## Picking one of the bismuth-doped crystals that contain tellurium to match a change in volume per atom

Calculations with r2SCAN+D4 in the unnamed plane-wave code, done one candidate at a time, were used to find which of 8 bismuth-doped crystals that contain tellurium has a change in volume per atom of 2.3 %, within 0.1 %.

Known distances to the site's neighbours from earlier calculations, per candidate:

```
candidate    crystal structure                                                                defect  mean distance to neighbours (Å)
Zn5CdTe3Se3               P3m1                                            Bi-doped, cell of 36 atoms                           2.6434
Zn7TeSe2S4                 R3m                                            Bi-doped, cell of 42 atoms                           2.8612
In4TeSeS2                 P3m1  Bi-doped, −1.5% biaxial strain in the (0001) plane, cell of 32 atoms                           2.8875
Al2CuAgTe4                 I-4                                            Bi-doped, cell of 32 atoms                           2.7089
CdCuAgSiTe4                I-4                                            Bi-doped, cell of 40 atoms                           2.9452
ZnAg2SiTe4                 I-4                                            Bi-doped, cell of 40 atoms                           2.9418
Ga2TeSe2                I4_1md                                            Bi-doped, cell of 30 atoms                           2.7104
Cs2TeCl6                 Fm-3m                                            Bi-doped, cell of 36 atoms                           2.6375
```

In bismuth-doped crystals that contain tellurium, the distance to the site's neighbours and change in volume per atom have mostly moved together in earlier results: a larger distance to the site's neighbours, a larger change in volume per atom. That is used to pick the next candidate.

Bi-doped CdCuAgSiTe4 first: 2.5 %. Too high. Moving to a smaller distance to the site's neighbours, I ran Bi-doped ZnAg2SiTe4 (distance to the site's neighbours 2.9418 Å) and got 2.3 %. This crystal meets the target within the tolerance. Total: two runs.